The task was to find, by calculation with PET-OMat-S in UPET, the biaxial strain in the (0001) plane at which WC (WC type) has a mean nearest-neighbour distance of 2.2204 Å within 0.0009 Å. I should say that runs are possible at -1, -0.5, 0, +0.5 and +1 % and at nothing in between.

At 0 %, the first calculation gave 2.2107 Å.

The value so far is too low. Since stretching a crystal usually moves its atoms apart, the next setting belongs on the side that corrects this, so I tried +1 %, which gives 2.2203 Å. That meets the target within the tolerance, so there was no need to go further. In all, the search used two runs.